I wanted to find the strain along [0001] under uniaxial stress at which NaNbO3 (R3c) has a band gap of 2.81 eV, give or take 0.01 eV, and used PBE in VASP to get there. The only settings I can do runs at are -1.5, -0.75, 0, +0.75 and +1.5 %.

First I tried 0 %. That gives 2.84 eV.

This is above the target, but one run isn't enough to know where to go, so the second run was at -0.75 %, giving 2.81 eV. This is close enough to 2.81 eV, so no further runs were needed.